The aim is to find the biaxial strain in the (001) plane that gives Ga3In2As5 (Imm2) a mean nearest-neighbour distance of 2.541 Å, to within 0.001 Å. Runs with MACE-MPA-0 in MACE settle the question. Runs are available only at the following settings: 0, +1, +2 and +3 %.

The search starts at 0 %, which gives 2.522 Å.
So far the result is too low. It is known that stretching a crystal usually moves its atoms apart, which points the search toward +1 %. That run gives 2.528 Å.
The last two runs, joined by a straight line, give an estimate of about +3.2 %. The next run therefore goes to +3 %, the nearest available setting, giving 2.541 Å.
That falls within the tolerance, which completes the search in three runs.